In this example we wanted to know at which biaxial strain in the (0001) plane the band gap of B3Sb2P (P3m1) reached 0.309 eV, within 0.009 eV. We answered this with PBEsol calculations in VASP. We could only run calculations at -1, 0, +1 and +2 %, so we limited the search to these settings.

We started at 0 % and got 0.387 eV. That was too high. To learn which way the value changed, we ran a second calculation at +1 %, which gave 0.445 eV. A straight line through the last two runs reached the target at about −1.3 %. The nearest setting available was −1 %, which gave 0.304 eV. That was close enough, and the search ended here.